The aim is to find the share of Si replaced by Ge at which the volume per atom of TaSi2 (P6_222) comes to 14.51 Å³, within 0.09 Å³. Calculations with MACE-MPA-0 in MACE 0.3.16 are used for this. The available settings are limited to 0, 16.7, 66.7, 83.3 and 100 %, and no runs can be made at other values.

The first run, at 16.7 %, gives 14.71 Å³.
Too high. With one run only, the direction is unclear, and a second run at 66.7 % is made. It yields 15.54 Å³.
A straight line through the last two runs reaches the target at about 5 %. The nearest setting available is 0 %, which gives 14.46 Å³.
This value meets the tolerance, and no further runs are needed.